**Pressure as a control on the density of CrW2MoO12 (Imm2)**

The aim here is to find the pressure at which CrW2MoO12 (Imm2) attains a density of 5.70 g/cm³, to within 0.03 g/cm³. The density is computed with PBEsol in VASP. It should be kept in mind that the calculations were restricted to 0, 4, 8 and 16 GPa.

A first calculation at 16 GPa gives a value of 5.92 g/cm³. The current value is too high, and the physics offers a clear guide here: pressure raises the density. Following this, the search turns to 4 GPa, where the value is 5.57 g/cm³. A straight line through the last two runs reaches the target at about 8.5 GPa. The nearest available setting is 8 GPa, which gives 5.70 g/cm³. The value falls within the tolerance, and the search stops here, having used three runs.